### The maximum zone-centre phonon frequency without LO shift of crystals that contain sulfur: a search for a target value

We search among 12 crystals that contain sulfur for one whose maximum zone-centre phonon frequency without LO shift equals 241 cm⁻¹ to within 5 cm⁻¹. Each candidate is calculated in turn, using PET-OMat-S in UPET.

Before the search begins, it helps to recall the mean nearest-neighbour distance of each candidate, which earlier calculations have already provided. These values are given in the following table.

| candidate | structure | mean nearest-neighbour distance (Å) |
|---|---|---|
| Mg8Te3Se4S | P3m1 | 2.62 |
| Pt2MoSnS8 | C2/m | 2.43 |
| Pt4GeS5 | R-3m | 2.53 |
| Sr2InPS6 | Pmm2 | 2.42 |
| MnCdS2 | P3m1 | 2.46 |
| Cd2HgSeS2 | Imm2 | 2.60 |
| HgPbS2 | P3m1 | 2.67 |
| Pb6Te2SeS3 | P2/m | 3.08 |
| ZnCu2SnSe3S | Cm | 2.38 |
| Mg2Cd2TeS3 | P3m1 | 2.56 |
| Sc4Se3S | Pm-3m | 2.71 |
| Mg2Cd2HgS5 | P3m1 | 2.52 |

The choice of candidates is guided by what earlier results show for crystals that contain sulfur, namely that those with a larger mean nearest-neighbour distance mostly have a lower maximum zone-centre phonon frequency without LO shift. Taking Mg2Cd2TeS3 first, we obtain 337 cm⁻¹. Being above the target, the result points toward a larger mean nearest-neighbour distance, so we calculate Sc4Se3S (2.71 Å) and find 245 cm⁻¹. This crystal is therefore the one the search was looking for.